The question addressed here is at which biaxial strain in the (0001) plane the in-plane stress of WMoSe4 (P-6m2) comes to 3.690 GPa, allowing a deviation of 0.400 GPa. Calculations with LDA, run in GPAW, are used to answer it. Calculations in this data set can be run only at -1.6, -0.8, +0.8 and +1.6 %, and no intermediate settings are available.

The first run, at -0.8 %, gives -1.992 GPa.

The value so far was too low, and since more stretching needs more tensile stress, the search moved to +0.8 %, which gave 1.877 GPa.

According to a linear estimate based on the last two runs, the target is reached at about +1.55 %. The nearest available setting is +1.6 %, where the result is 3.651 GPa.

This meets the target of 3.690 GPa within the tolerance, and the search stopped after three runs in total.